# Search over biaxial strain in the (001) plane for the elastic constant C11 of ScAlN2 (P4/nmm)

Goal: find the biaxial strain in the (001) plane at which ScAlN2 (P4/nmm) has an elastic constant C11 of 426.5 GPa, within 4.0 GPa. We use PBEsol calculations in Quantum ESPRESSO. Values are available at 0, +0.8, +1.6 and +2.4 %. Other settings have no entries.

We start at 0 %. This gives 454.6 GPa. The first result, from an end setting, was too high. Settings on one side are all that is left. We try +0.8 % next. The result is 426.0 GPa. The target is met within the tolerance. The search ends after two runs.